The aim is to find the pressure for which CuAgCl2 (R3m) has a volume per atom of 19.86 Å³, with a tolerance of 0.20 Å³. Each run is a calculation with PBE in Quantum ESPRESSO. Keep in mind that runs exist for 0, 1.5, 3 and 6 GPa only.

A first calculation at 0 GPa yields 23.14 Å³. We know that pressure lowers the volume per atom. With the value too high, the next run uses 1.5 GPa and gives 22.25 Å³. The last two runs, joined by a straight line, point to about 5.5 GPa. The nearest available setting is 6 GPa. It gives 19.92 Å³. That is close enough to the target of 19.86 Å³, and the search ends after three runs.